We searched 14 crystals of space group Cm for a bulk modulus of 143.3 GPa (within 4.0 GPa). The bulk modulus of each candidate was computed in turn with PET-OMat-S in UPET.

For reference, the table below lists the mean nearest-neighbour distance of each candidate, taken from earlier calculations.

```json
[
  {"candidate": "In4AsP3", "mean nearest-neighbour distance (Å)": 2.5927},
  {"candidate": "SiGe3", "mean nearest-neighbour distance (Å)": 2.4331},
  {"candidate": "CaMg2Al2", "mean nearest-neighbour distance (Å)": 2.8433},
  {"candidate": "Al2Ga2InSb5", "mean nearest-neighbour distance (Å)": 2.7098},
  {"candidate": "Si3GeSn", "mean nearest-neighbour distance (Å)": 2.4366},
  {"candidate": "YScAl8In2N12", "mean nearest-neighbour distance (Å)": 1.9482},
  {"candidate": "Zn4CdTe2Se2S", "mean nearest-neighbour distance (Å)": 2.4981},
  {"candidate": "AlGa2InSb4", "mean nearest-neighbour distance (Å)": 2.7100},
  {"candidate": "ZnBe2CdTeSe3", "mean nearest-neighbour distance (Å)": 2.3591},
  {"candidate": "Zn2SeS", "mean nearest-neighbour distance (Å)": 2.3960},
  {"candidate": "Sc4GaInN6", "mean nearest-neighbour distance (Å)": 2.0908},
  {"candidate": "Al3Ga3As4P2", "mean nearest-neighbour distance (Å)": 2.4272},
  {"candidate": "Au3SiSn3", "mean nearest-neighbour distance (Å)": 2.7001},
  {"candidate": "TiSnSe2S2", "mean nearest-neighbour distance (Å)": 2.4983}
]
```

We are guided by earlier results for crystals of space group Cm, in which a larger mean nearest-neighbour distance mostly came with a lower bulk modulus. Calculating Si3GeSn first, we find a bulk modulus of 66.1 GPa. Since the value is too low, the next candidate should have a smaller mean nearest-neighbour distance. We chose YScAl8In2N12, with 1.9482 Å, and found 165.5 GPa. From a linear estimate based on the last two results, the target corresponds to a mean nearest-neighbour distance near 2.0573 Å. The closest remaining candidate is Sc4GaInN6 (2.0908 Å), which yields 141.5 GPa. This is close enough to 143.3 GPa to satisfy the tolerance, and we take this crystal as the result.